The target for Si5Ge3 (Cm) is a mean nearest-neighbour distance of 2.367 Å, within 0.001 Å. The setting to find is the strain along [100] under uniaxial stress, and Tersoff calculations in LAMMPS are used for it. Keep in mind that runs are restricted to -1.5, -0.75, 0, +0.75 and +1.5 %.

A first run at -1.5 % comes out at 2.365 Å. We are too low at the moment. Since stretching a crystal usually moves its atoms apart, -0.75 % is the sensible next step. It comes out at 2.370 Å. This search comes up empty. The results for -1.5 % and -0.75 %, which are next to each other, bracket 2.367 Å, but neither is within the tolerance. -1.5 % gets closest, at 2.365 Å. A straight line between them crosses the target at roughly -1.20 %.